### Finding the biaxial strain in the (001) plane at which La2Lu2N3F3 (Pm) reaches a target volume per atom

The exercise asked at which biaxial strain in the (001) plane the volume per atom of La2Lu2N3F3 (Pm) reached 15.599 Å³, within 0.030 Å³. Calculations with r2SCAN in VASP were used to answer it. Only -2, -1, 0, +1 and +2 % were open to calculation, so the answer had to be chosen from among these values.

We began at +2 % and obtained 16.086 Å³. The result so far was too high. Since stretching a crystal usually gives it more volume, the next run used 0 %, which gave 15.764 Å³. The linear estimate from the last two runs was about -1.0 %. The closest setting available was -1 %, and it gave 15.608 Å³. With the result inside the tolerance around the target of 15.599 Å³, the search finished after three runs.